The question is which biaxial strain in the (001) plane brings the mean nearest-neighbour distance of Zr2HfTiO8 (C222) to 2.0211 Å, within 0.0005 Å. Calculations with r2SCAN in VASP answer it. Runs are available only at 0, +1, +2 and +3 %.

At +2 % the result is 2.0187 Å.

The result so far is too low, and stretching a crystal usually moves its atoms apart. This points to +3 %, which gives 2.0210 Å.

The target was 2.0211 Å. This result is within tolerance, and the search stops here.